For Ti (hcp), we look for the biaxial strain in the (0001) plane that gives a density of 4.564 g/cm³, to within 0.009 g/cm³. Each run is a PBE calculation in GPAW. Only the settings 0, +0.8, +1.6 and +2.4 % are open to calculation, and no values in between can be tried.

We begin at 0 % and obtain 4.592 g/cm³. So far the value is too high. Physics gives a clear hint here: stretching a crystal usually lowers its density. Following that hint, we move to +1.6 % and obtain 4.505 g/cm³. Drawing a straight line through the last two results, we expect the target at roughly +0.51 %. We run at +0.8 %, the closest available setting, and obtain 4.548 g/cm³. The search ends without a match. Of the two neighbouring settings 0 % and +0.8 %, whose results enclose 4.564 g/cm³, +0.8 % comes closest with 4.548 g/cm³, though still outside the tolerance. If we draw a straight line between the two results, it meets the target at about +0.51 %.

All of these runs are gathered in the table that follows, listed in the order in which they were done.

| strain (%) | density (g/cm³) |
|---|---|
| 0 | 4.592 |
| 1.6 | 4.505 |
| 0.8 | 4.548 |